Pressure required for a target mean nearest-neighbour distance of InBiSb2Te6 (R3m)

The pressure is sought at which InBiSb2Te6 (R3m) has a mean nearest-neighbour distance of 3.0157 Å within 0.0010 Å. Each run is a PBE+D3(BJ) calculation in the unnamed plane-wave code. Calculations are available only at 0, 0.5, 1 and 2 GPa.

The search begins at 2 GPa, giving 2.9977 Å. The value so far is too low. Since pressure usually brings the atoms closer together, the next setting is 1 GPa, which gives 3.0099 Å. The last two runs, joined by a straight line, reach the target at about 0.52 GPa. The run at 0.5 GPa, the nearest setting, yields 3.0163 Å. The result is within the tolerance, so the search stops here, after three runs.